A wanted mean nearest-neighbour distance for MnCoNi2 (Pmmm) by adjusting the strain along [010] under uniaxial stress

The question is which strain along [010] under uniaxial stress gives MnCoNi2 (Pmmm) a mean nearest-neighbour distance of 2.4855 Å, with a tolerance of 0.0010 Å. MEAM calculations in LAMMPS settle it. The choice is limited to -0.75, 0, +0.75 and +1.5 %, since calculations are possible at these settings and at no others.

First, 0 %: the run gives 2.4832 Å. Too low, but the direction is not yet clear from a single run. A second run at +0.75 % gives 2.4766 Å. Wrong direction. Going to the other side, at -0.75 %, the result is 2.4884 Å. The search ends without a match. The target of 2.4855 Å lies between the results for -0.75 % and 0 %, which are adjacent settings, yet both miss the tolerance. Of the two, 0 % comes closest with 2.4832 Å. Linear interpolation puts the target near -0.33 %.